# Screening crystals that contain zinc by band gap

Which of these 11 crystals that contain zinc has a band gap of 3.4 eV, within 0.1 eV? I calculate the band gap one candidate at a time, with r2SCAN+D4 in the unnamed code.

I start from the volumes per atom calculated earlier for each candidate.

| candidate | structure | volume per atom (Å³) |
|---|---|---|
| Ca2ZnO3 | P-3m1 | 12.2 |
| MgZnCd2Te4 | Pm | 32.7 |
| Zn2GaNO2 | Cmc2_1 | 11.6 |
| Mg3ZnO4 | P4/mmm | 9.3 |
| MgZn4CdSe6 | P3m1 | 24.0 |
| Mg3ZnO4 | Cmmm | 9.3 |
| Mg3ZnO4 | R-3m | 9.3 |
| Zn2AlAgSO3 | Cm | 13.7 |
| Zn4SeS3 | P3m1 | 20.1 |
| MgZnO2 | P4/mmm | 9.4 |
| Zn3CdSe4 | I-42m | 23.3 |

Previous results for crystals that contain zinc link volume per atom and band gap. Those with a larger volume per atom mostly have a smaller band gap, and I choose on that basis.

1. Starting with MgZnCd2Te4: 1.6 eV.
2. That is below the target. Next is Zn4SeS3, with a smaller volume per atom of 20.1 Å³. Result: 2.2 eV.
3. Too low a result was obtained, and the next candidate, Zn2GaNO2, was picked for its smaller volume per atom of 11.6 Å³. Its result is 1.6 eV.
4. Zn2GaNO2 went the wrong way, contrary to the rule of thumb. The volume per atom does not decide everything. The search goes on. Since the value is below the target, I choose Mg3ZnO4 (P4/mmm), whose volume per atom is smaller at 9.3 Å³. Its result is 3.4 eV.

This crystal meets the target. Done after four runs.